We seek the share of Ni replaced by Co at which Ni3Sn2S2 (R-3m) attains a lattice parameter a of 5.4048 Å, within 0.0050 Å, using PBEsol calculations in SIESTA. Calculations are, however, available only at 0, 33.3, 66.7 and 100 %, so the answer must be drawn from these settings alone.

Starting at 100 %, one obtains 5.3066 Å. At the extreme setting tried first, the value came out too low. This leaves only the settings on one side of it, and of these 66.7 % is the next to be tried, yielding 5.3335 Å.

The last step went in the right direction but not far enough, so the next run is at 0 %, further on. It gives 5.4052 Å. This falls within the tolerance, and the search concludes after three runs.